# SiS2 (P2_1/c): strain along [010] under uniaxial stress for a specified volume per atom

Goal: a volume per atom of 23.954 Å³ for SiS2 (P2_1/c), within 0.010 Å³, set by strain along [010] under uniaxial stress. All runs are HSE06+D3 calculations in VASP 6.6.1. Permitted settings for the runs are 0, +0.8, +1.6 and +2.4 %. Intermediate values are not available.

Starting at 0 % gives 23.877 Å³. Stretching a crystal usually gives it more volume. As the value is too low, +0.8 % is the next setting to try. It gives 23.951 Å³. With this result inside the tolerance, the search ends. It took two runs.